At which pressure does the lattice parameter c of ZrTiN2 (P4/mmm) come to 4.39 Å, within 0.01 Å? Calculations with r2SCAN in VASP 6.6.1 are used to answer this. Calculations are available only at the following settings: 0, 2, 4 and 8 GPa.

The search begins at 0 GPa, which gives 4.43 Å. The next run uses 4 GPa and gives 4.41 Å. This choice follows from the value so far being too high, since pressure usually shortens the lattice parameters. A straight line through the last two runs reaches the target at about 8.0 GPa. The nearest available setting is 8 GPa, which gives 4.39 Å. That is close enough to 4.39 Å, and no further runs are made. In total three runs were needed.

The table below lists every run described above, in the order in which it was carried out.

```
pressure (GPa)  c (Å)
0                4.43
4                4.41
8                4.39
```